## Which biaxial strain in the (0001) plane gives the target minimum direct gap for Ga7InSe7S (P3m1)

To find out which biaxial strain in the (0001) plane brought the minimum direct gap of Ga7InSe7S (P3m1) to 0.7 eV (within 0.1 eV), I did a series of calculations in VASP with r2SCAN+D3(BJ). The set of settings open to calculation was 0, +1, +2 and +3 %, and nothing else.

My first run was at 0 %. It gave 1.3 eV. The result from the first run, made at an end setting, was too high. Because no setting existed past that end, the search could only continue in one direction, and +1 % gave 1.1 eV.

A straight line through the last two runs reached the target at about +3.0 %. The nearest available setting was +3 %, which gave 0.7 eV. That was within the tolerance of the target, so the search stopped there.